Search over biaxial strain in the (0001) plane for a given minimum direct gap of ZrHf2SeS5 (P3m1)

The question is which biaxial strain in the (0001) plane brings the minimum direct gap of ZrHf2SeS5 (P3m1) to 1.025 eV, with a tolerance of 0.006 eV. It is answered with PBE+D3(BJ) calculations in GPAW. Only the following settings can be computed: -0.75, 0, +0.75 and +1.5 %.

A first run at -0.75 % yields 0.982 eV. Starting from an extreme setting gave a value that is too low. That leaves settings on one side only, and the next run, with +0.75 %, gives 1.040 eV. Runs at -0.75 % and +0.75 % lie on either side of the target, so 0 % is tried in between, giving 1.011 eV. The results for 0 % and +0.75 % enclose 1.025 eV, yet both fall outside the tolerance, and these two settings are neighbours. The best available result is therefore 1.011 eV, from 0 %. On a straight line between the two, the target is reached at about +0.36 %.